For Si3Ge (P3m1), which biaxial strain in the (0001) plane gives a volume per atom of 20.266 Å³, within 0.100 Å³? I find out by running PBE calculations in GPAW. Keep in mind that the calculations cover just -3, -1.5, 0, +1.5 and +3 %. Values in between were not computed.

The first calculation is at 0 %. It gives 21.260 Å³. The current result is too high. I use the fact that stretching a crystal usually gives it more volume to choose the side, and run -1.5 %. The result is 20.727 Å³.

The linear estimate from the last two runs is about -2.8 %. I use -3 %, the nearest available setting, which gives 20.211 Å³. That is within the tolerance, which ends the search.